## Search among crystals that contain titanium for a target volume per atom

The target was a volume per atom of 10.65 Å³, within 0.30 Å³, among 15 crystals that contain titanium. Calculations used AM05 in VASP, one candidate at a time. Each candidate's mean atomic mass was available in advance and is tabulated here.

| candidate | structure | mean atomic mass (u) |
|---|---|---|
| TiAl3 | P6_3/mmc | 32 |
| TiNbRu2 | P4/mmm | 86 |
| Hf4TiSiGeSnO16 | Pmmm | 52 |
| TiAlNiRu | P4mm | 59 |
| TiO2 | rutile | 27 |
| SrTiO3 | P4mm | 37 |
| Ti2AlC | R-3m | 34 |
| TiSiO4 | I-4m2 | 23 |
| Ti2CO | R-3m | 31 |
| Ti2In | P6_3/mmc | 70 |
| ZrTi5O6 | P-62m | 36 |
| Ca2TiSnO6 | P4/mmm | 34 |
| Ti2Sn | P6_3/mmc | 71 |
| TiAlWMo | F-43m | 89 |
| TiVSi4 | F222 | 35 |

Among crystals that contain titanium, a higher mean atomic mass had mostly gone with a larger volume per atom in earlier results. The search used this as a guide, within crystals that contain titanium only.

The first candidate was SrTiO3, with a calculated volume per atom of 11.91 Å³. Too high. A lower mean atomic mass was sought, and TiO2, at 27 u, gave 10.41 Å³. It matched 10.65 Å³ within the tolerance, which identified it as the crystal looked for. The search took two runs.